### Finding the right biaxial strain in the (001) plane for a chosen volume per atom in CoNi2Pd3 (Amm2)

At which biaxial strain in the (001) plane does the volume per atom of CoNi2Pd3 (Amm2) reach 13.580 Å³, within 0.020 Å³? Calculations with MACE-MPA-0 in MACE can answer this. Runs were possible at a fixed set of settings only. These were 0, +1, +2 and +3 %.

We start at 0 %. The result is 13.426 Å³. The search tries +1 % next and gets 13.568 Å³. The reason for this choice is simple. The value was too low, and stretching a crystal usually gives it more volume. The target is reached, and the search ends after two runs.